The aim was to find the biaxial strain in the (110) plane for which the volume per atom of FePd3 (Cu3Au type) equals 14.50 Å³ to within 0.02 Å³. To this end, PBEsol calculations were run with GPAW. Runs are available at 0, +0.8, +1.6 and +2.4 % only.

A first calculation was made at 0 %, yielding 14.07 Å³. A value that is too low has been obtained up to this point. Since stretching a crystal usually gives it more volume, the setting +1.6 % is selected next, and the result is 14.35 Å³. A linear estimate from the two most recent runs gives about +2.46 %. Since +2.4 % is the nearest available setting, it was used. The result was 14.50 Å³. The target of 14.50 Å³ is thus met within the tolerance, and the search is ended after three runs.